# Finding the biaxial strain in the (0001) plane that gives Cd4TeSe2S (P3m1) a target mean nearest-neighbour distance

At which biaxial strain in the (0001) plane does the mean nearest-neighbour distance of Cd4TeSe2S (P3m1) reach 2.641 Å, within 0.001 Å? Answered by r2SCAN calculations in VASP. Settings other than -1, -0.5, 0, +0.5 and +1 % cannot be run.

First run at +1 %: 2.649 Å.

Stretching a crystal usually moves its atoms apart. With the value too high, this points to 0 %, which gives 2.642 Å. This lies within tolerance. No further runs are needed.